Finding the biaxial strain in the (0001) plane that gives GaSe (R3m) the right volume per atom

The question is which biaxial strain in the (0001) plane gives GaSe (R3m) a volume per atom of 25.138 Å³, within a tolerance of 0.070 Å³. Each step is a calculation with r2SCAN+D3(BJ), carried out in VASP 6.6.1. Because runs can only be performed at -2, -1, 0, +1 and +2 %, the question comes down to choosing among these settings.

To begin with, a run at 0 % gives 24.495 Å³. So far the result is too low. Physics offers a guide here: stretching a crystal usually gives it more volume. Following that hint, the next run uses +1 % and yields 24.811 Å³. A linear estimate from the last two runs points to roughly +2.0 %, so the next run uses the nearest available setting, +2 %, and yields 25.091 Å³. The result sits close enough to the target to count as a hit, and the search finishes after three runs.